To find the pressure that brings the density of MgHgH3F (Amm2) to 5.719 g/cm³ within 0.040 g/cm³, a series of MACE-MPA-0 calculations was run in MACE. Calculations are, however, available only at 0, 2, 4 and 8 GPa, so the answer must be drawn from these settings alone.

Starting at 0 GPa, one obtains 5.412 g/cm³. Because pressure raises the density, a value that is too low indicates which side of the range to explore. The next run, at 4 GPa, yields 5.922 g/cm³. A linear estimate from the last two points places the target near 2.4 GPa, so the next run is at 2 GPa, the closest setting available. It gives 5.698 g/cm³. As this is within the tolerance of the target, the search is complete, having required three runs in all.